A search among crystals that contain aluminium for a given Debye temperature: progress report

Using SevenNet-l3i5 in SevenNet, we calculate the Debye temperature of 15 crystals that contain aluminium one at a time until we find one at 659 K, within 10 K.

Below are the values of volume per atom for all candidates, as obtained in earlier calculations.

```
candidate    structure  volume per atom (Å³)
Al4AgAu3O8        Imm2                  11.5
AlIn3O6             Cm                  12.8
Al2Co2Cu        I4/mmm                  12.4
AlGaFePd          P4mm                  13.2
AlIn4SbAs4          Cm                  29.7
Mn6AlIn           Pm-3                  12.5
Li2AlGaO4           Pc                  10.8
Al5Co           I4/mcm                  15.6
Sc3Al4GaO12         R3                   9.9
Sc2AlGaN4           Pm                  12.8
SrZnAlSi2         P3m1                  22.8
Na2AlGaO4         C2/m                  10.2
LuYAl2O6        P2_1/c                  12.2
Al7Co4NiPt2         Pm                  12.6
La2ScAlO6           Cm                  15.5
```

We let earlier results guide the search. For crystals that contain aluminium, those with a larger volume per atom have mostly shown a lower Debye temperature. A first run for Sc2AlGaN4 yields 526 K. Since the value is too low, we picked Sc3Al4GaO12, which has a smaller volume per atom of 9.9 Å³. The result is 741 K. A straight line through the last two results puts the target at a volume per atom of about 11.0 Å³. Of the remaining candidates, Li2AlGaO4 (10.8 Å³) comes nearest, and it gives 576 K. This falls short of the target. A candidate with a smaller volume per atom is needed, and Na2AlGaO4, with a volume per atom of 10.2 Å³, gives 652 K. The result lies close enough to 659 K, which makes this crystal the one we wanted. The search ended after four runs.